For Si2SnC (Pmm2), the lattice parameter c should come to 5.56 Å, within 0.01 Å, and the task is to find the pressure that does this. Calculations are made with PET-OMat-S in UPET. Runs are possible only at the following settings: 0, 2.5, 5 and 10 GPa.

I start at 0 GPa, which gives 5.65 Å.

So far the result is too high. It is known that pressure usually shortens the lattice parameters. That points to 5 GPa as the next setting, and it gives 5.56 Å.

With this result inside the tolerance, the search is complete after two runs.